**Locating a target transverse strain for Ta2RuW (P4/mmm) by scanning the strain along [110] under uniaxial stress**

Using UPET 0.3.1 at the PET-OMat-S level, we search for the strain along [110] under uniaxial stress that brings the transverse strain of Ta2RuW (P4/mmm) to 0.449 % within 0.090 %. Within this study, simulations are restricted to -3, -1.5, +1.5 and +3 %.

Starting from +3 %, the result is −0.879 %. Physical reasoning sets the next step: a crystal that is stretched in one direction usually shrinks across it. As the value is too low, the search continues at +1.5 % and obtains −0.458 %. From a straight line through the two latest results, the target lies near −1.7 %. We use −1.5 %, the closest setting, and obtain 0.491 %. The result agrees with the target of 0.449 % within the tolerance, and the search is complete.